Using VASP 6.6.1 with PBEsol, runs for Ti3O5 (C2/m) at different values of biaxial strain in the (100) plane are made until the volume per atom comes within 0.010 Å³ of 10.562 Å³. We can run at -1, -0.5, 0, +0.5 and +1 %, with nothing in between.

First run at 0 %: 10.655 Å³. Because stretching a crystal usually gives it more volume, a value that is too high means stepping toward -0.5 %. Result: 10.607 Å³. Fitting a straight line to the last pair of runs points to about -0.97 %. At -1 %, the nearest setting on offer, the result is 10.563 Å³. Close enough to 10.562 Å³. Done after three runs.